A target density of 3.22 g/cm³, with a tolerance of 0.01 g/cm³, is set for SiC (zinc blende). The required biaxial strain in the (001) plane is located by calculations with PBE in VASP 6.6.1. Runs are possible only at the following settings: -1, -0.5, 0, +0.5 and +1 %.

The search is started at −0.5 %, where 3.19 g/cm³ is obtained.

The value obtained so far is too low. Since stretching a crystal usually lowers its density, −1 % was run next, and 3.21 g/cm³ was obtained. With this, 3.22 g/cm³ is reached within the tolerance, and no further setting is tried.